Using VASP at the PBEsol level, we search for the share of Ag replaced by Au that brings the bulk modulus of Ag (fcc) to 169.00 GPa within 3.00 GPa. We considered exclusively the values 0, 25, 50, 75 and 100 %.

The first run, at 25 %, gives 132.65 GPa. This is too low, and one run does not indicate the direction, so a second run at 50 % follows. It gives 147.19 GPa. Since the previous step did not go far enough, 75 % is tried and returns 160.76 GPa. Following a straight line through the latest pair of runs points to roughly 90 %. The calculation at 100 % returns 175.23 GPa. The search ends without a match. Results for 75 % and 100 %, which are adjacent settings, bracket the target of 169.00 GPa, but both fall outside the tolerance. Of the two, 100 % comes closest at 175.23 GPa. Linear interpolation places the target near 89 %.